For GaAs (zinc blende), the share of As replaced by P giving a mean nearest-neighbour distance of 2.434 Å, to within 0.005 Å, was sought through a series of calculations with PBE+D3 in SIESTA. Only the settings 0, 25, 50, 75 and 100 % were open to calculation.

The first run, at 50 %, gave 2.418 Å. The value lay below the target. Since a single run gave no direction, a second was made at 25 %, giving 2.436 Å. The target of 2.434 Å was thereby met within the tolerance, and the search ended after two runs. Interpolating between the runs, exactly 2.434 Å would have been reached at about 27.8 %.